The aim here is to find the biaxial strain in the (001) plane at which Sc2InN3 (C2/m) has a minimum direct gap of 1.26 eV, within 0.01 eV. The calculations use PBE in GPAW 26.7.0. Runs exist for 0, +0.8, +1.6 and +2.4 % and for no other settings.

At 0 %, the first result is 1.33 eV. An extreme setting was tried first. The value there is too high. Only one direction is left open. Setting +0.8 % is run next. It yields 1.30 eV. A straight line through the last two runs reaches the target at about +1.87 %. The nearest available setting is +1.6 %, which gives 1.26 eV. The run at +1.6 % gives 1.26 eV, close enough to 1.26 eV. That took three runs in total.